The question addressed was which of 10 crystals that contain titanium would have a volume per atom of 11.873 Å³ with a tolerance of 0.400 Å³. Calculations with SevenNet-0 in SevenNet were performed on one candidate at a time. Values of the mean atomic mass, already known for every candidate, are given in the table below.

| candidate | mean atomic mass (u) |
|---|---|
| Ti2SiGeO8 (I-4m2) | 27 |
| Ti3Mn4Mo (Fmmm) | 57 |
| La2TiRuO6 (P4/mmm) | 52 |
| Ti4Fe2CN (P-3m1) | 41 |
| TiAs (P6_3/mmc) | 61 |
| TiIn (P4/mmm) | 81 |
| MgTiO3 (C2/m) | 24 |
| TiPbS3 (P4mm) | 70 |
| TiTaNbAl9 (Cm) | 47 |
| HfTiSi2O8 (I-4) | 34 |

Earlier results for crystals that contain titanium showed that those with a higher mean atomic mass mostly had a larger volume per atom, and this guided the choice of candidates.

For TiTaNbAl9, the first candidate, the calculated volume per atom was 15.985 Å³. To lower the result, a candidate with a lower mean atomic mass was selected, namely HfTiSi2O8 (34 u). It gave 9.464 Å³. A linear estimate based on the last two results gave a mean atomic mass of about 39 u. The candidate Ti4Fe2CN, with 41 u, was closest and resulted in 12.021 Å³. This crystal satisfied the requirement of 11.873 Å³, and the search closed after three runs.